At what pressure does the volume per atom of Nb2ZnSe6 (P4_2/mnm) come to 21.363 Å³ (within 0.090 Å³)? To find out, we ran PBEsol calculations in CP2K. Only a fixed set of settings is available for runs, namely 0, 2, 4, 6 and 8 GPa.

We start at 4 GPa and get 22.215 Å³. The value so far is too high. Since pressure lowers the volume per atom, the next setting to try is 6 GPa, and it gives 21.778 Å³.

Drawing a straight line through the last two results puts the target near 7.9 GPa. We run the closest setting, 8 GPa, and get 21.384 Å³. This falls inside the tolerance, so the search is finished.